Calculations with PBEsol in CP2K are used to find the pressure at which the mean nearest-neighbour distance of B2AsN (P-4m2) comes to 1.754 Å, within 0.001 Å. Runs are possible at 0, 2, 4 and 8 GPa, and not at any setting in between.

The result of the first run, at 4 GPa, is 1.766 Å.

Here the value is too high, and pressure usually brings the atoms closer together. This points to 8 GPa as the next setting, which yields 1.754 Å.

This meets the target of 1.754 Å within the tolerance, and no further runs are needed.